## Strain along [100] under uniaxial stress as a control of the uniaxial stress in ZrO2 (P2_1/c)

The aim is the strain along [100] under uniaxial stress that brings the uniaxial stress of ZrO2 (P2_1/c) to 2.485 GPa within 0.500 GPa. The calculations use r2SCAN in the unnamed plane-wave code. Calculations are available only at -2.4, -1.2, +1.2 and +2.4 %.

Starting at +2.4 %, we obtain 5.507 GPa.

The value so far is too high. Since more stretching needs more tensile stress, the next run used +1.2 %, which gave 2.672 GPa.

With this, the search for 2.485 GPa is complete after two runs.